At what pressure does the minimum direct gap of ZrHfPb2O6 (P4/mmm) reach 2.33 eV, within 0.01 eV? We answer this with PBEsol calculations in Quantum ESPRESSO. The calculations start from structures that had been relaxed with PBE. Runs are limited to 0, 4, 8 and 16 GPa, and no intermediate settings are available.

Starting at 0 GPa, we obtain 2.29 eV. A value that is too low at the outermost setting leaves only one direction for the search. The next run therefore used 8 GPa, and the value obtained was 2.38 eV. A linear estimate from the last two results places the target near 3.6 GPa. We therefore run at 4 GPa, the closest available setting, and obtain 2.36 eV. No setting meets the tolerance. The target of 2.33 eV lies between the results for the neighbouring settings 0 GPa and 4 GPa, but neither is close enough. The closer of the two is 4 GPa, with 2.36 eV, and a straight line between the two results reaches the target at about 2.3 GPa.